For 12 crystals that contain indium I look for a minimum direct gap of 1.84 eV, allowing 0.07 eV. The minimum direct gap is calculated in GPAW 26.7.0 with PBE0@PBE, one candidate after another. Before these calculations I relaxed the crystal structures with a different method, r2SCAN. The mean atomic mass of each candidate is already known and is listed below.

| candidate | mean atomic mass (u) |
|---|---|
| AlIn4As4P (Cm) | 81.7 |
| GaInP2 (P-4m2) | 61.6 |
| AlInAs2 (Pmn2_1) | 72.9 |
| AlIn2P3 (Imm2) | 58.3 |
| AlIn2N3 (Imm2) | 49.8 |
| Cs2InAgCl6 (Fm-3m) | 70.1 |
| Rb2InAgCl6 (Fm-3m) | 60.6 |
| AlIn2As3 (Imm2) | 80.2 |
| InI (Cmcm) | 120.9 |
| InPS4 (I-4) | 45.7 |
| AlIn3P4 (P-43m) | 61.9 |
| AlIn2Sb3 (Imm2) | 103.7 |

Among crystals that contain indium, a higher mean atomic mass has mostly gone with a smaller minimum direct gap in earlier results. I let this guide which candidate to try.

1. I start with AlIn4As4P and obtain 1.45 eV.
2. Too low. I therefore pick AlInAs2, whose mean atomic mass is lower at 72.9 u, and obtain 2.05 eV.
3. A straight line through the last two results puts the target at a mean atomic mass of about 76.0 u. Of the candidates left, AlIn2As3 comes nearest with 80.2 u, and it gives 1.58 eV.

After three runs, I have not found a suitable crystal. The results and the search rule place the mean atomic mass of the wanted crystal between 72.9 u and 80.2 u, and no candidate left untried lies in that interval. The nearest value I obtained was 2.05 eV, for AlInAs2.